### Searching crystals that contain arsenic for a given band gap

Here the aim is to find, among 10 crystals that contain arsenic, one with a band gap of 1.73 eV, within 0.10 eV. The calculations use r2SCAN in the unnamed plane-wave code and cover one candidate at a time.

Below, the formation energy of each candidate is given. All values stem from earlier calculations.

```
candidate	formation energy (eV/atom)
In2B3As2P3 (R3m)	0.01
LaFeAsO (P4/nmm)	-1.84
GaIn2SbAs2 (P3m1)	-0.28
TaAsO4 (Pnna)	-2.28
Ga2In2As3N (R3m)	-0.22
AlGaInAs3 (C222_1)	-0.48
GaInAs2 (C2/m)	-0.08
ZnAl4As4Se (R3m)	-0.67
Al5AsN4 (I-4)	-1.19
Al5GaAs3P3 (P3m1)	-0.65
```

Among crystals that contain arsenic, the formation energy and the band gap mostly move in opposite directions. So a higher formation energy points to a smaller band gap. This guides the next choice. First, In2B3As2P3 is calculated. The result is 0.00 eV. Since this is too low, ZnAl4As4Se is chosen next. Its formation energy, −0.67 eV/atom, is lower. It gives 1.84 eV. A straight line through the last two results puts the target at a formation energy of about −0.63 eV/atom. Of the candidates left, Al5GaAs3P3 comes nearest, at −0.65 eV/atom. It gives 1.69 eV. That matches the target. No further crystal needs to be checked.